**Screening crystals of space group Imm2 that contain antimony for a given band gap**

Among 9 crystals of space group Imm2 that contain antimony, which one has a band gap of 0.90 eV, within 0.04 eV? HSE06 calculations in VASP 6.6.1 are run for one candidate at a time. The crystal structures come from an earlier relaxation with r2SCAN.

Candidates and their known mean atomic mass:

```
candidate    mean atomic mass (u)
In3SbP2                      88.0
Ga5Sb2As3                    81.7
GaIn4Sb5                    113.8
In3SbAs2                    102.7
GaIn2Sb2As                  103.0
Al2Ga3Sb4As                  82.5
B5SbAs2P2                    38.8
Al5Sb2As3                    60.3
In5Sb2As3                   104.2
```

For crystals of space group Imm2 that contain antimony, earlier results indicate that the band gap is mostly smaller where the mean atomic mass is higher. The search uses this to decide which candidate to try.

The search starts with In5Sb2As3. The result is 0.00 eV. Too low. Next is a crystal with a lower mean atomic mass, Al5Sb2As3 at 60.3 u. Result: 1.39 eV. A straight line through the last two results puts the target at a mean atomic mass of about 75.8 u. Of the candidates left, Ga5Sb2As3 comes nearest, with 81.7 u. It gives 0.69 eV. The search ended without a match after three runs. The results so far and the search rule place the wanted mean atomic mass between 60.3 u and 81.7 u. None of the untried candidates falls in that range. The closest result was that of Ga5Sb2As3, with 0.69 eV.